Which strain along [110] under uniaxial stress brings Fe2PO5 (I4_1/amd) to the wanted transverse strain

I searched for the strain along [110] under uniaxial stress at which the transverse strain of Fe2PO5 (I4_1/amd) is 0.162 %, give or take 0.040 %, using r2SCAN in VASP 6.6.1. Runs are possible at -1, -0.5, +0.5 and +1 % and at no setting in between.

Starting at -1 %, the calculation gave 0.356 %.

With the current value too high, and given that a crystal that is stretched in one direction usually shrinks across it, the sensible next step was -0.5 %. It produced 0.181 %.

Since that falls inside the tolerance, no further runs were needed. In total it took two runs.